The task: find the biaxial strain in the (001) plane at which the density of ZrNbPb2O6 (P4/mmm) comes to 8.31 g/cm³, within 0.02 g/cm³. The runs use PBEsol in Quantum ESPRESSO. The choice of settings is fixed. Calculations can be done at -1, 0, +1 and +2 %, and at no other values.

The search begins at 0 %, with a result of 8.42 g/cm³. Our value is too high. Because stretching a crystal usually lowers its density, the search moves toward +2 %. That run gives 8.19 g/cm³. The linear estimate from the last two runs is +1.0 %. Nearest to that is +1 %, which gives 8.30 g/cm³. That is close enough to 8.31 g/cm³. The search stops after three runs.